### Adjusting biaxial strain in the (001) plane to reach a target volume per atom in Sn (I4_1/amd)

For Sn (I4_1/amd), the biaxial strain in the (001) plane is sought at which the volume per atom equals 26.257 Å³ to within 0.040 Å³. The calculations employ PBEsol and were run in the unnamed code. It should be noted that results can be obtained only at -2.4, -1.6, -0.8 and 0 %.

The initial run was made at -0.8 % and produced 26.559 Å³.

It is established that stretching a crystal usually gives it more volume. Given that the value so far is too high, the next setting to examine is -1.6 %, and its result is 26.243 Å³.

The search is therefore complete, having required two runs in total.

If the runs are interpolated, 26.257 Å³ exactly is expected at approximately -1.565 %.